Out of 16 crystals of two elements, which one has a volume per atom of 6.0 Å³, within 0.6 Å³? We calculate volume per atom one candidate at a time with PBE+D3(BJ)-ATM in the unnamed code. We already have the mean atomic mass for every candidate, listed below.

| candidate | structure | mean atomic mass (u) |
|---|---|---|
| AlSb | zinc blende | 74.37 |
| LiAg3 | P6_3/mmc | 82.64 |
| MoO2 | rutile | 42.65 |
| AlAu2 | I4/mmm | 140.31 |
| NbN | WC type | 53.46 |
| NbO2 | I4_1/amd | 41.63 |
| AlN | zinc blende | 20.49 |
| NbP | I4_1md | 61.94 |
| TiN | rock salt | 30.94 |
| PtTe2 | CdI2 type | 150.09 |
| GeO2 | rutile | 34.88 |
| GaN | wurtzite | 41.87 |
| As2O3 | P-3m1 | 39.57 |
| AlN | wurtzite | 20.49 |
| BN | wurtzite | 12.41 |
| TiO2 | rutile | 26.62 |

For crystals of two elements, a higher mean atomic mass has mostly gone with a larger volume per atom in earlier results, so that's a useful guide here.

Starting with AlAu2, the result is 16.3 Å³. Too high. Next is AlSb, whose mean atomic mass is lower at 74.37 u, and it gives 29.1 Å³. So AlSb took us further from the target, even though mean atomic mass said otherwise. Mean atomic mass is only a rough guide, and the search continues. Since the result is above the target, we pick BN with its lower mean atomic mass of 12.41 u. That gives 5.9 Å³. So the search stops here: this crystal is the one, found after three runs.